A target mean nearest-neighbour distance of 1.854 Å, with a tolerance of 0.001 Å, is set for NaAuRe2O8 (I-4). The required pressure is located by calculations with PET-OMAD-S in UPET. No settings other than 0, 1.5, 3, 4.5 and 6 GPa can be used for runs.

A value of 1.862 Å results from the initial run at 0 GPa. The value obtained so far is too high. Since pressure usually brings the atoms closer together, 3 GPa was run next, and 1.857 Å was obtained. A straight line through the last two runs reaches the target at about 4.8 GPa. The nearest available setting, 4.5 GPa, gives 1.854 Å. The target of 1.854 Å is thereby met within the tolerance. No further runs are needed.